Exercise: which of 13 crystals of three elements has a minimum direct gap of 8.7 eV, within 0.2 eV? The minimum direct gap is calculated with r2SCAN in VASP 6.6.1, one candidate at a time. All structures were first relaxed. This was done with PBEsol. The mean atomic mass of each candidate is already known. It is listed below.

| candidate | structure | mean atomic mass (u) |
|---|---|---|
| Ge3P2N2 | P2_1/m | 44.0 |
| ZrGeO3 | Pnma | 42.4 |
| Al3InO6 | Pc | 29.2 |
| Al4GaP5 | R3m | 33.3 |
| Li3LaBi2 | P-3m1 | 96.3 |
| Ge3PbS4 | Cm | 69.2 |
| KMgF3 | cubic perovskite | 24.1 |
| CdPbSe2 | R-3m | 119.4 |
| Pb3SeS2 | I4/mmm | 127.4 |
| LaAlO3 | I4/mcm | 42.8 |
| LaLuO3 | P3m1 | 72.4 |
| BaNaBi | P-62m | 123.1 |
| Zn5Se2S3 | R3m | 58.1 |

Earlier results for crystals of three elements show that those with a higher mean atomic mass mostly have a smaller minimum direct gap. We use this to choose the next candidate.

For LaLuO3, the first candidate, we get 4.9 eV.

The result lies below the target. So we turn to KMgF3, which has a lower mean atomic mass of 24.1 u. Its value is 8.6 eV.

This crystal meets the target of 8.7 eV. We stop after two runs.